### Pressure as a control on the density of ZrHfSi2 (Pmmn)

For ZrHfSi2 (Pmmn), we search for the pressure that yields a density of 7.86 g/cm³ within 0.02 g/cm³, running PBEsol calculations in VASP. Runs are available at 0, 1.5, 3 and 6 GPa and at no other settings.

We begin at 0 GPa and obtain 7.77 g/cm³.

The current result is too low, and pressure raises the density. The next run therefore uses 3 GPa and yields 8.06 g/cm³.

A linear estimate places the target at about 0.9 GPa. Taking the nearest available setting, 1.5 GPa, we obtain 7.87 g/cm³.

This meets the target of 7.86 g/cm³ within the tolerance, so no further runs are needed.